The aim is to find the uniaxial strain along y at which the band gap of ScBi (zinc blende) reaches 1.19 eV, within 0.03 eV. This is determined from PBEsol calculations in the unnamed code. Results can be obtained for 0, +0.94, +5.33 and +5.85 %, and for no setting in between or beyond.

Starting at +5.33 %, the result is 1.13 eV. This is below the target, and one run does not show which direction raises it, so a second run is made at 0 %. It gives 1.30 eV.

The target lies between the results at 0 % and +5.33 %, so the next run is at +0.94 %. It gives 1.27 eV. The results for +0.94 % and +5.33 % enclose 1.19 eV, yet both fall outside the tolerance, and these two settings are neighbours. The best available result is therefore 1.13 eV, from +5.33 %. On a straight line between the two, the target is reached at about +3.45 %.

Runs described in this section are collected below in the order they were carried out.

```
strain (%)  band gap (eV)
5.33                 1.13
0                    1.30
0.94                 1.27
```